At which biaxial strain in the (001) plane does the volume per atom of Li9BiSb2 (Immm) come to 18.16 Å³, within 0.05 Å³? Calculations with PBEsol in GPAW 26.7.0 answer this. Only the settings -1.5, -0.75, 0, +0.75 and +1.5 % are available for this search.

The initial setting is 0 %, and the result is 17.67 Å³. So far the result is too low, and stretching a crystal usually gives it more volume. The next run therefore uses +0.75 % and yields 17.92 Å³. A straight line through the two latest results meets the target near +1.47 %. The closest available setting is +1.5 %, which gives 18.16 Å³. This result is close enough to 18.16 Å³, and the search ends after three runs.